Which strain along [001] under uniaxial stress gives FeCo2 (C2/m) a transverse strain of -0.5 %, within 0.1 %? Calculations with PBEsol, carried out in VASP, settle this. The accessible settings are limited to -1.5, -0.75, +0.75 and +1.5 %.

The initial run is made at +0.75 % and gives -0.2 %.
Because a crystal that is stretched in one direction usually shrinks across it, the search can respond to a value that is too high in a definite way. It continues with +1.5 %. That run gives -0.5 %.
This lies within the tolerance of the target, and the search ends.